I looked for the thickness of a film with (0001) faces that brings the mean nearest-neighbour distance of ZnSnO3 (R-3) to 1.96 Å, within 0.01 Å, using MACE-MPA-0 in MACE 0.3.16 and trying one setting after another. Bear in mind that the calculations can be set up at 4.7, 9.4, 14 and 18.7 Å and at no other settings.

I started at 9.4 Å and got 2.00 Å. The value was too high. A single run says nothing about the direction, so the second run went to 4.7 Å, where the result was 1.96 Å. Since this lies within the tolerance, the search was complete after two runs.